We searched for the strain along [100] under uniaxial stress that brought the volume per atom of AlGa2InO6 (Cm) to 11.380 Å³, within 0.008 Å³, using PBE calculations in VASP. Only the settings -3, -2, -1 and 0 % were accessible to the calculations.

Starting at 0 %, the calculation returned 11.482 Å³.

The value at that point was too high. Since stretching a crystal usually gives it more volume, the next run used -1 %, which gave 11.433 Å³.

The last two runs, joined by a straight line, pointed to about -2.1 %. The next run was therefore made at -2 %, the nearest available setting, and gave 11.381 Å³.

With this result inside the tolerance, the search was complete after three runs.